We want the pressure at which CoB (Pnma) has a volume per atom of 7.47 Å³, within 0.01 Å³. To find it, runs are made with PET-MAD-S 1.6 in UPET 0.3.1. Calculations can be run only at the following settings: 0, 2.5, 5 and 10 GPa.

We begin at 10 GPa, which gives 7.29 Å³.

As things stand the result is too low. We know that pressure lowers the volume per atom, and this points towards 2.5 GPa. That setting gives 7.47 Å³.

Since this is close enough to 7.47 Å³, the search ends at this point.